## Finding a match for a given bulk modulus in crystals of space group R-3m

This memo tracks a search over 12 crystals of space group R-3m. Target bulk modulus: 196 GPa, within 7 GPa. Runs use SevenNet-l3i5 in SevenNet, one crystal at a time.

Earlier runs already give the mean nearest-neighbour distance for all candidates. See the table.

| candidate | mean nearest-neighbour distance (Å) |
|---|---|
| GeSb2S4 | 2.538 |
| RbBiO2 | 2.588 |
| YAgO2 | 2.142 |
| GeSnN2 | 2.293 |
| Co2Cu3 | 2.488 |
| Pd3Bi2Se2 | 2.650 |
| GaPd3BiS2 | 2.526 |
| ZrGe5N8 | 1.963 |
| Co2Ni3Si10 | 2.305 |
| AlIn4N5 | 2.281 |
| AlInTe2 | 2.986 |
| TaCrC2 | 2.117 |

In earlier results for crystals of space group R-3m, mean nearest-neighbour distance and bulk modulus mostly move in opposite directions. A larger mean nearest-neighbour distance points to a lower bulk modulus. The next candidate is picked on that basis.

First candidate: GaPd3BiS2. Its bulk modulus is 47 GPa. The value falls short. A crystal with a smaller mean nearest-neighbour distance should help. YAgO2, at 2.142 Å, gives 106 GPa. Too low, so we look for a smaller mean nearest-neighbour distance. ZrGe5N8 has 1.963 Å. It gives 192 GPa. This crystal fits the target 196 GPa. The search ends here, after three runs.